# Screening crystals that contain palladium for a specified longitudinal speed of sound

For 11 crystals that contain palladium, the aim was to find one with a longitudinal speed of sound of 4.96 km/s, within 0.08 km/s. The longitudinal speed of sound was obtained one candidate at a time, with PET-OMat-S in UPET 0.3.1.

The mean nearest-neighbour distance of each candidate is known from earlier calculations and is listed below.

| candidate | structure | mean nearest-neighbour distance (Å) |
|---|---|---|
| Ni2PdPt2 | Cm | 2.6351 |
| Ni3PdSi3Ge | Pm | 2.3304 |
| TiPdGe | half-Heusler | 2.5803 |
| V2Pd2Si3Ge | Pm | 2.4503 |
| NiPdIrSi6 | Imm2 | 2.3882 |
| CoNiPd2Pt2 | P2_1/m | 2.6049 |
| NiPd5Te6 | P-3m1 | 2.7663 |
| NiPdTeSe | P3m1 | 2.6139 |
| Na4NiPdAs4 | C2/m | 2.6763 |
| LiIn2Pd | Heusler | 2.8674 |
| CuAuPd4Sn2 | Pmmm | 2.8058 |

For crystals that contain palladium, a larger mean nearest-neighbour distance has been found in earlier results to go mostly with a lower longitudinal speed of sound. The choice was guided by this.

1. For TiPdGe, the first candidate, the longitudinal speed of sound came out as 5.41 km/s.
2. To bring the result down, Na4NiPdAs4 was taken next, as its mean nearest-neighbour distance of 2.6763 Å is larger. It gave 3.36 km/s.
3. From a straight line through the last two results, a mean nearest-neighbour distance of about 2.6014 Å would be needed. CoNiPd2Pt2, with 2.6049 Å, is the closest of those left and gave 4.43 km/s.

Based on the runs so far and the rule that guided them, a mean nearest-neighbour distance between 2.5803 Å and 2.6049 Å would be required. None of the remaining candidates lies in that interval, so the search has been ended. TiPdGe came closest, at 5.41 km/s.